At which biaxial strain in the (10-10) plane does the lattice thermal conductivity at 300 K of AlN (wurtzite) reach 372 W/(m K), to within 3 W/(m K)? Calculations with r2SCAN in VASP can answer that. The search is confined to -3.6, -2.4, -1.2 and 0 %, as these are the only settings at which runs can be made.

A first calculation is made at -3.6 %. It returns 404 W/(m K). With the first run at a limit of the range and its value too high, the remaining candidates all lie on one side. Trying -2.4 % next gives 394 W/(m K). A linear estimate puts the target at about +0.2 %. With 0 % as the closest available setting, the calculation returns 343 W/(m K). By a linear estimate from the last two runs, the target lies near -1.4 %. The run at -1.2 %, the nearest setting available, gives 371 W/(m K). That meets the target within the tolerance, so no further runs are needed.